A crystal with a band gap of 2.28 eV, within 0.10 eV, was sought among 11 crystals that contain chlorine. The band gap was calculated for one candidate after another with LDA (VWN) in FLEUR MaX-R8.1. The crystal structures had been relaxed with PBEsol before these calculations were made. The following table lists the mean atomic mass of each candidate, as already known:

| candidate | mean atomic mass (u) |
|---|---|
| LiAgCl2 (R-3m) | 46.43 |
| Na5BrCl4 (R-3m) | 33.67 |
| Ag2ICl (P3m1) | 94.52 |
| PbCl2 (fluorite) | 92.70 |
| CsPbBrCl2 (P4/mmm) | 98.18 |
| Cs2AgBiCl6 (Fm-3m) | 79.54 |
| In2AuCl3 (P-3m1) | 88.83 |
| Rb2SnCl6 (Fm-3m) | 55.82 |
| Rb4PCl (P-6m2) | 68.05 |
| KCl (CsCl type) | 37.27 |
| In4BrCl3 (P4/mmm) | 80.69 |

For crystals that contain chlorine, a higher mean atomic mass has been found in earlier results to go mostly with a smaller band gap. The choice was guided by this.

First, Na5BrCl4 was calculated, with a result of 3.93 eV.

Too high a result was obtained, and the next candidate, Rb2SnCl6, was picked for its higher mean atomic mass of 55.82 u. Its result is 2.27 eV.

This crystal is therefore the one that was looked for, and the search was ended there.